### Finding the thickness of a film with (10-10) faces that gives NiSe (NiAs type) a wanted mean nearest-neighbour distance

The task is to find the thickness of a film with (10-10) faces at which the mean nearest-neighbour distance of NiSe (NiAs type) reaches 2.452 Å, within 0.001 Å. We answer it with r2SCAN calculations in VASP 6.6.1. Calculations are available only at 6.3, 9.5, 12.6 and 15.8 Å, so the answer has to be chosen from among these settings.

At 15.8 Å, the first run gives a value of 2.458 Å.

We started at one end of the available settings, and the value there is too high. Only the settings on the opposite side can help, so the next run uses 12.6 Å and yields 2.452 Å.

This meets the target of 2.452 Å within the tolerance, which ends the search.